Let's find a crystal among 12 crystals of space group Cc that contain phosphorus whose Debye temperature is 300 K, within 10 K. We run UPET 0.3.1 with PET-OMat-S on one candidate at a time.

We start from what earlier calculations tell us about the volume per atom of each candidate:

<table>
<tr><th>candidate</th><th>volume per atom (Å³)</th></tr>
<tr><td>Al3As2P</td><td>22.60</td></tr>
<tr><td>GaIn2AsP2</td><td>25.39</td></tr>
<tr><td>ScAlAsP</td><td>24.76</td></tr>
<tr><td>ZnSiAsP</td><td>20.70</td></tr>
<tr><td>TaNb3P4</td><td>16.09</td></tr>
<tr><td>In3AsP2</td><td>27.47</td></tr>
<tr><td>CdSnAsP</td><td>27.84</td></tr>
<tr><td>Nb3AsP2</td><td>16.74</td></tr>
<tr><td>LiPSe2</td><td>21.97</td></tr>
<tr><td>ZnSnAsP</td><td>24.71</td></tr>
<tr><td>CdPbAsP</td><td>29.48</td></tr>
<tr><td>Ga2InAsP2</td><td>23.51</td></tr>
</table>

Earlier results give a useful rule for crystals of space group Cc that contain phosphorus: where the volume per atom is larger, the Debye temperature is mostly lower. We let this guide the choice.

We begin with Al3As2P. The calculation gives 421 K.

The result exceeds the target, so a larger volume per atom is needed. CdSnAsP has 27.84 Å³ and gives 250 K.

A straight line through the last two results puts the target at a volume per atom of about 26.31 Å³. Of the crystals left, GaIn2AsP2 comes closest with 25.39 Å³, and it gives 300 K.

That settles it: this is the crystal we were looking for, found after three runs.